# Search over pressure for a target Drude plasma energy in Pt2Si (I4/mmm)

The target is a Drude plasma energy of 7.15 eV for Pt2Si (I4/mmm), with a tolerance of 0.01 eV. We vary the pressure and compute each setting with PBE in Quantum ESPRESSO 7.5. Runs are possible only at 0, 2.5, 5 and 10 GPa, and the search therefore stays within this set.

At 0 GPa, the first calculation yields 7.06 eV. The first run uses the outermost setting and returns a value that is too low, so every remaining candidate lies on one side of it. The next run uses 2.5 GPa and gives 7.15 eV. The result meets the target of 7.15 eV within the tolerance, so the search stops here.